Selecting among crystals of space group R-3c by band gap

This section looks for one among 10 crystals of space group R-3c with a band gap of 0.811 eV, within 0.200 eV. Candidates are calculated one at a time with RPBE in SIESTA 5.4.2. For each candidate, the mean nearest-neighbour distance is already known from earlier calculations. The following table gives these values.

| candidate | mean nearest-neighbour distance (Å) |
|---|---|
| Y2O3 | 2.26 |
| AlGaO3 | 1.88 |
| Ti2O3 | 2.03 |
| LaAlO3 | 2.05 |
| Al2O3 | 1.88 |
| YAlO3 | 1.99 |
| RhF3 | 2.03 |
| In2O3 | 2.19 |
| Al5Ir | 2.71 |
| AlF3 | 1.84 |

Earlier work on crystals of space group R-3c gives a rule. A larger mean nearest-neighbour distance mostly means a smaller band gap. The search follows this rule. Al5Ir is the first candidate. Its band gap is 0.000 eV. This lies below the target. A crystal with a smaller mean nearest-neighbour distance is tried next: In2O3, at 2.19 Å. The result is 0.692 eV. This is the crystal that was looked for. The search ends here.